The task is to find the pressure at which the change in volume per atom of GeSnS2O2 (Cmmm) reaches -4.4 %, within 0.6 %. This is determined by calculations with revPBE+D3(BJ) in CP2K. Settings other than 4, 8, 12 and 16 GPa cannot be run.

A first calculation at 12 GPa yields -8.6 %. As the value is too low and one run gives no direction, a second calculation is performed at 8 GPa, with the result -6.2 %. The linear estimate is 5.0 GPa. The next run is therefore at 4 GPa, and it gives -3.4 %. Settings 4 GPa and 8 GPa are adjacent among those available, and the target of -4.4 % lies between their results. Neither result is within the tolerance. The closest is that of 4 GPa, at -3.4 %. Linear interpolation between the two results reaches -4.4 % at about 5.4 GPa.